## Searching films with (001) faces that contain indium for a target surface energy

The question here is which of 15 films with (001) faces that contain indium has a surface energy of 0.413 J/m², to within 0.060 J/m². We calculate the surface energy for one candidate at a time with r2SCAN in VASP. The table below lists the mean nearest-neighbour distance for each candidate, taken from earlier calculations.

| candidate | crystal structure | film | mean nearest-neighbour distance (Å) |
|---|---|---|---|
| InAs(001) | Pa-3 | 11.1 Å | 2.600 |
| TaInO4(001) | P2/c | 5.2 Å | 1.910 |
| In3Ru(001) | P4_2/mnm | 10.9 Å | 2.677 |
| InI(001) | Cmcm | 9.3 Å | 3.178 |
| In2O3(001) | C2/m | 13.2 Å | 2.127 |
| LiInSi2O6(001) | C2/c | 7.6 Å | 1.685 |
| InN(001) | rock salt | 11.6 Å | 2.319 |
| GaInS3(001) | C2/m | 21.0 Å | 2.342 |
| In2Ni3Sb2(001) | C2/m | 14.9 Å | 2.531 |
| NbInO4(001) | P2/c | 5.1 Å | 1.907 |
| MgInBr3(001) | Pnma | 7.6 Å | 2.726 |
| In2AsP(001) | P2_13 | 3.7 Å | 2.520 |
| InCl(001) | Cmcm | 11.2 Å | 2.801 |
| In(001) | bcc | 9.3 Å | 3.199 |
| AlGaInN3(001) | P2_1 | 9.8 Å | 1.899 |

The choice is guided by earlier results for films with (001) faces that contain indium, in which candidates with a larger mean nearest-neighbour distance mostly have a lower surface energy.

A first calculation, for LiInSi2O6(001), yields a surface energy of 1.577 J/m². The result is too high. Choosing a larger mean nearest-neighbour distance, we take In2Ni3Sb2(001), whose mean nearest-neighbour distance is 2.531 Å, and get 0.662 J/m². The linear estimate from the last two results is a mean nearest-neighbour distance of about 2.761 Å. The closest remaining candidate is MgInBr3(001), at 2.726 Å, which gives 0.075 J/m². From a straight line through the last two results, the mean nearest-neighbour distance we want is about 2.614 Å. The nearest remaining candidate is InAs(001) (2.600 Å), giving 0.460 J/m². This crystal is the one sought, which ends the search after four runs.